### Selecting from crystals that contain rhenium by density of states near the Fermi level

To find a crystal among 14 crystals that contain rhenium with a density of states near the Fermi level of 0.895 states/eV per atom, within 0.030 states/eV per atom, the candidates were calculated one by one with r2SCAN, using GPAW 26.7.0.

Values of the mean nearest-neighbour distance for all candidates came from earlier calculations and are shown below.

```
candidate,structure,mean nearest-neighbour distance (Å)
ReB2,P6_3/mmc,1.9541
Ta2ReMoP4,Pmm2,2.4649
NbRe3,Cmmm,2.6867
GaAgRe2,P4/mmm,2.6408
BeReN2,P6_3/mmc,1.9831
OsRe2B2,P4/mbm,2.1356
HfReSi,P-62m,2.5761
ReB,Cmcm,2.0256
YRe2SiC,Cmcm,2.1976
InAgRe2,P4/mmm,2.7384
AgRe,CsCl type,2.7241
Y2Re4SiGeC2,Amm2,2.2026
ReB3,R-3m,1.8303
ReB2,Pmmn,1.9373
```

Earlier results for crystals that contain rhenium showed that those with a larger mean nearest-neighbour distance mostly had a higher density of states near the Fermi level, and this guided the choice of candidates. First, ReB2 (P6_3/mmc) was calculated, with a result of 0.194 states/eV per atom. As the result lay below the target, InAgRe2 was taken next for its larger mean nearest-neighbour distance of 2.7384 Å, and it gave 1.018 states/eV per atom. From the last two results, a straight line suggested a mean nearest-neighbour distance of about 2.6213 Å. Among those left, GaAgRe2 was nearest at 2.6408 Å, and its result was 0.835 states/eV per atom. A straight line through the last two results placed the target at a mean nearest-neighbour distance of about 2.6728 Å. Of the remaining candidates, NbRe3 came nearest, with 2.6867 Å, and gave 0.899 states/eV per atom. This was the crystal that had been sought, and the search ended there.